Finding the biaxial strain in the (001) plane that gives Fe2CoNiB2 (Fmm2) its target mean nearest-neighbour distance

We want the biaxial strain in the (001) plane at which the mean nearest-neighbour distance of Fe2CoNiB2 (Fmm2) comes to 2.1042 Å, give or take 0.0010 Å. Calculations with LDA in Quantum ESPRESSO should tell us. For this study, runs are limited to 0, +0.75, +1.5 and +2.25 %, with nothing in between.

At 0 %, the first result is 2.0823 Å. So far the result is too low. We know that stretching a crystal usually moves its atoms apart, so that points to +1.5 % as the next setting. It gives 2.0968 Å. A linear estimate from the last two points puts the target near +2.27 %, so we run the closest setting, +2.25 %, and get 2.1043 Å. That is inside the tolerance, so the search stops here after three runs.

All of the runs mentioned so far are summarised below, in the sequence in which they were made.

| strain (%) | mean nearest-neighbour distance (Å) |
|---|---|
| 0 | 2.0823 |
| 1.5 | 2.0968 |
| 2.25 | 2.1043 |